# Finding the biaxial strain in the (001) plane that gives Ag2Te (P2_1/c) a chosen density

Here we search for one setting. What biaxial strain in the (001) plane brings the density of Ag2Te (P2_1/c) to 8.05 g/cm³? We accept any result within 0.02 g/cm³. The runs use VASP 6.6.1 with PBE. The available settings are 0, +1.5, +3 and +4.5 %. No values in between can be computed here.

The first run is at 0 %. It gives 8.10 g/cm³. We are too high at the moment. Recall that stretching a crystal usually lowers its density. This points us to +3 %, which gives 7.88 g/cm³. We have the target trapped between 0 % and +3 %. The next run goes in the middle ground, at +1.5 %. It returns 7.99 g/cm³. No setting reaches the target. The target of 8.05 g/cm³ lies between the results for 0 % and +1.5 %, which are neighbours, but neither is within the tolerance. The closest is 0 %, with 8.10 g/cm³. A straight line between the two results reaches the target at about +0.7 %.

For reference, the next table repeats each run from the text above, in the sequence in which the runs were carried out.

\begin{tabular}{lr}
\hline
strain (\%) & density (g/cm³) \\
\hline
0 & 8.10 \\
3 & 7.88 \\
1.5 & 7.99 \\
\hline
\end{tabular}